This search fixes the biaxial strain in the (110) plane for which Ba2ZrTiO6 (Fm-3m) reaches a strain normal to the plane of -0.56 %, give or take 0.10 %. Calculations: PBEsol, VASP 6.6.1. The only settings we can calculate are -1.6, -0.8, +0.8 and +1.6 %.

The run at +1.6 % gives -1.04 %. We know that a crystal that is stretched in a plane usually gets thinner across it. With the value too low, the next setting is -0.8 %, and it returns 0.54 %. The linear estimate from the last two runs points to +0.87 %. We run at +0.8 %, the closest setting we have, and get -0.52 %. This meets the target of -0.56 %, so no further runs are needed.